Calculations with r2SCAN in VASP 6.6.1 locate the pressure at which the change in volume per atom of HgSe (rock salt) comes to -7.0 %, accepting a deviation of 0.3 %. We compute this quantity only at 1.5, 3, 4.5 and 6 GPa.

The search begins at 1.5 GPa, which yields -2.1 %. The search starts at one end of the range, where the value turns out too high. The remaining settings all lie on one side, and the run with 4.5 GPa returns -5.7 %. A linear estimate from the last two runs puts the target near 5.6 GPa, so we run at 6 GPa, the closest available setting, and obtain -7.2 %. This result lies within the tolerance, and the search ends.

The complete set of runs, in the order we ran them, is as follows.

| pressure (GPa) | change in volume (%) |
|---|---|
| 1.5 | -2.1 |
| 4.5 | -5.7 |
| 6 | -7.2 |